The question is which of 10 crystals of four elements has an isotopically pure lattice thermal conductivity at 300 K of 9.62 W/(m K), within 0.60 W/(m K). The isotopically pure lattice thermal conductivity at 300 K is calculated for one candidate at a time with PET-OMat-S in UPET.

Values of transverse speed of sound known from earlier calculations are listed below for each candidate:

| candidate | structure | transverse speed of sound (km/s) |
|---|---|---|
| AlGaIn2O6 | P-6m2 | 3.645 |
| Cd5HgTe4Se2 | P3m1 | 1.526 |
| Al3Ga2InSb6 | P3m1 | 2.281 |
| AlGaBAs3 | P3m1 | 3.179 |
| In5SbAs3P | R3m | 2.123 |
| Ga2InSbAs2 | P3m1 | 2.201 |
| GaIn4As2P3 | Imm2 | 2.522 |
| AlGaBP3 | P3m1 | 4.285 |
| MgCdSeS | P3m1 | 2.068 |
| Zn3TeSeS | Imm2 | 2.298 |

For crystals of four elements, earlier results show that a higher transverse speed of sound mostly goes with a higher isotopically pure lattice thermal conductivity at 300 K. This was used to guide the choice.

For AlGaIn2O6, taken as the first candidate, 16.14 W/(m K) is obtained. This is too high, so a crystal with a lower transverse speed of sound is taken next: AlGaBAs3, with a transverse speed of sound of 3.179 km/s. It gives 20.36 W/(m K). The result for AlGaBAs3 moved away from the target, against the rule of thumb, so transverse speed of sound is evidently not all that matters. The search is continued. As the result is above the target, MgCdSeS was chosen next for its lower transverse speed of sound (2.068 km/s). This gives 9.94 W/(m K). This crystal meets the tolerance and is the one that was looked for.